For YTl (CsCl type), we look for the share of Tl replaced by Zn at which the lattice parameter a equals 5.08 Å to within 0.01 Å. Each run uses PET-OMAD-S in UPET 0.3.1. Runs are possible only at 0, 33.3, 66.7 and 100 %, so the answer is limited to these settings.

A first run at 100 % yields 4.98 Å. Run one was made at the edge of the available settings. Its value was too low, which leaves settings on one side only. Setting 33.3 % comes next and gives 5.18 Å. From the last two runs, a linear estimate gives 67 %. At 66.7 %, the closest available setting, the result is 5.08 Å. That meets the target of 5.08 Å within the tolerance. The search ends after three runs.